Suppose we need the density of Ge2Sn (P-6m2) to be 5.289 g/cm³, within 0.010 g/cm³. Calculations with PET-MAD-S 1.6+D3(BJ) in UPET tell us which biaxial strain in the (0001) plane achieves this. Calculations are available only at the following settings: -1, 0, +1 and +2 %.

A first calculation at +1 % yields 5.375 g/cm³.

With the result too high, we can rely on a simple physical fact: stretching a crystal usually lowers its density. The setting that this suggests next is +2 %, and it gives 5.290 g/cm³.

With that, the target is met within the tolerance, and the search ends.